This search looks for the pressure that gives TaNb3N4 (R-3m) a lattice parameter c of 30.196 Å ± 0.010 Å. The runs are made with revTPSS in VASP. The available settings are limited to 0, 2, 4 and 8 GPa.

The search starts at 0 GPa. The result is 30.423 Å. So far the value is too high. It is known that pressure usually shortens the lattice parameters. This points to 4 GPa as the next setting. The result is 30.314 Å. By a straight line through the last two results, the target lies at about 8.3 GPa. The nearest setting available is 8 GPa. There the result is 30.197 Å. This meets the target of 30.196 Å. The search took three runs.